This search looks for the biaxial strain in the (111) plane that brings the strain normal to the plane of AlNi (CsCl type) to -0.37 %. A deviation of up to 0.07 % is accepted. All runs use PBE in VASP. Runs were possible only at the settings -1.5, -0.75, +0.75 and +1.5 %.

We begin at -1.5 %. The result is 0.78 %. The result so far is too high. It is known that a crystal that is stretched in a plane usually gets thinner across it. The next run therefore uses -0.75 %. It gives 0.37 %. Fitting a straight line to the last two runs points to about +0.60 %. We take +0.75 % as the nearest option. The result is -0.35 %. This is close enough to the target value of -0.37 %. The search therefore ends.

The table below lists all runs described above, in the order in which they were made.

| strain (%) | normal strain (%) |
|---|---|
| -1.5 | 0.78 |
| -0.75 | 0.37 |
| 0.75 | -0.35 |